**Search over biaxial strain in the (001) plane for a specified density of ThPt2Si2 (P4/nmm)**

The question is at which biaxial strain in the (001) plane the density of ThPt2Si2 (P4/nmm) reaches 12.498 g/cm³, within 0.007 g/cm³. Calculations with CHGNet 0.3.0 in the chgnet package are used to answer it. Only the settings -3, -2, -1 and 0 % were available for the calculations.

The initial run at 0 % returned 12.458 g/cm³.
The present result is too low, and because stretching a crystal usually lowers its density, the appropriate side of the range is clear. The next run, at -1 %, returned 12.498 g/cm³.
The result agrees with the target of 12.498 g/cm³ within the tolerance, so no further runs are needed. The search took two runs.